The question is at which pressure the minimum direct gap of Ca2CdSnCl8 (P4mm) reaches 4.04 eV, within 0.02 eV. I answered it with PBE0@PBE calculations in GPAW. All geometries had been relaxed with PBE+D3(BJ) before I ran these calculations. I can only run the calculations at 0, 1.5, 3 and 4.5 GPa, so the answer has to come from one of those settings.

I started at 1.5 GPa and got 4.10 eV. That is too high, and one run doesn't tell me which way to go, so I made a second run at 4.5 GPa. It gives 3.93 eV. Fitting a straight line to the last two points puts the target near 2.6 GPa, so I ran the closest available setting, 3 GPa, and got 4.00 eV. The target of 4.04 eV lies between the results for 1.5 GPa and 3 GPa, which are neighbouring settings, but neither result is within the tolerance. The closer one is 3 GPa, with 4.00 eV. A straight line between the two results reaches the target at about 2.4 GPa.

If it helps, all the runs mentioned above are collected below, oldest first.

| pressure (GPa) | minimum direct gap (eV) |
|---|---|
| 1.5 | 4.10 |
| 4.5 | 3.93 |
| 3 | 4.00 |